## Screening crystals of three elements for a given elastic constant C33

The question was which of these 14 crystals of three elements reaches an elastic constant C33 of 78.59 GPa, give or take 10.00 GPa. I worked through them one by one with PBE in VASP. From earlier calculations, the mean nearest-neighbour distance of each candidate is already known:

```
candidate  structure  mean nearest-neighbour distance (Å)
Hf3PtS8         R-3m                               2.4874
MoSiC2        P6_3mc                               1.9368
NaCuI2        P4/mmm                               3.0516
CsRbBr2         R-3m                               3.5729
AlNiCu          P3m1                               2.4900
ZnHgS2          P3m1                               2.4376
ZnGeO3           R-3                               1.9256
Li2HgI4        P-42m                               2.8014
YInN2           P3m1                               2.2114
Y2PN          P4/mmm                               2.6631
Sc4InN5       I4/mmm                               2.2433
MnCdSe2          R3m                               2.5809
Al3NiCu         P3m1                               2.4465
TaMoSi2         R-3m                               2.5229
```

Earlier results for crystals of three elements show that those with a larger mean nearest-neighbour distance mostly have a lower elastic constant C33, so I used that to guide my choice.

The first crystal I calculated was YInN2, which gave 119.14 GPa. The result exceeded the target, and a candidate with a larger mean nearest-neighbour distance was chosen, ZnHgS2 at 2.4376 Å. This gave 114.56 GPa. Too high. Next I took TaMoSi2, whose mean nearest-neighbour distance is larger (2.5229 Å), and got 179.75 GPa. This didn't follow the rule: TaMoSi2 took me further from the target. Evidently mean nearest-neighbour distance doesn't decide everything, so I continued. Since the result is too high, the next candidate should have a larger mean nearest-neighbour distance. We take NaCuI2 (3.0516 Å) and get 41.14 GPa. A linear estimate from the two latest results gives a mean nearest-neighbour distance near 2.9088 Å. I picked Li2HgI4, whose mean nearest-neighbour distance of 2.8014 Å is closest, and found 14.71 GPa. Li2HgI4 went the wrong way, contrary to what I expected from its mean nearest-neighbour distance. So mean nearest-neighbour distance is only part of the picture, and I continued. As the last result was too low, the search moved to a smaller mean nearest-neighbour distance and took MnCdSe2 (2.5809 Å), giving 73.16 GPa. That makes this the crystal I was after, matching 78.59 GPa closely enough.